**Finding the biaxial strain in the (0001) plane at which Mg2PCl (R3m) reaches a target strain normal to the plane**

For Mg2PCl (R3m), we look for the biaxial strain in the (0001) plane that gives a strain normal to the plane of 2.5 % within 0.3 %. Each run is a calculation with PBE in VASP. Only the settings -2.4, -1.2, +1.2 and +2.4 % can be used in the calculations.

We begin at +2.4 % and obtain -2.6 %. It is known that a crystal that is stretched in a plane usually gets thinner across it. With the present value too low, the search therefore continues with -1.2 %, and the result is 1.3 %. A straight line through the last two runs reaches the target at about -2.3 %. The nearest available setting is -2.4 %, which gives 2.7 %. With this value the target of 2.5 % is met within the tolerance, and the search is finished.